Searching crystals of space group P6/mmm for a given bulk modulus

Which of these 10 crystals of space group P6/mmm reaches a bulk modulus of 70 GPa, to within 7 GPa? Candidates were calculated one by one, PET-MAD-S 1.6 in UPET.

For reference, here is the volume per atom of every candidate, taken from earlier calculations:

```
candidate	volume per atom (Å³)
ThLaRu6B4	13.6
BaBi2	40.1
Sc2Hf2Al3	19.8
Ti4Al3	16.2
SrHg2	28.7
MoO3	14.9
Nb4Cu3	15.3
ThRu3B2	13.5
LiMgC12	8.6
YSi2	19.2
```

Earlier results for crystals of space group P6/mmm show that those with a larger volume per atom mostly have a lower bulk modulus. That guides the choice here. I started with BaBi2. Result: 28 GPa. Since the value is too low, a smaller volume per atom is needed. SrHg2, with 28.7 Å³, gives 32 GPa. Too low. Moving to a smaller volume per atom, I ran Sc2Hf2Al3 (volume per atom 19.8 Å³) and got 80 GPa. Result after three runs: no hit. Based on the values so far and the search rule, the crystal being sought should have a volume per atom between 19.8 Å³ and 28.7 Å³, but none of the untried candidates falls in that range. Closest was Sc2Hf2Al3 at 80 GPa.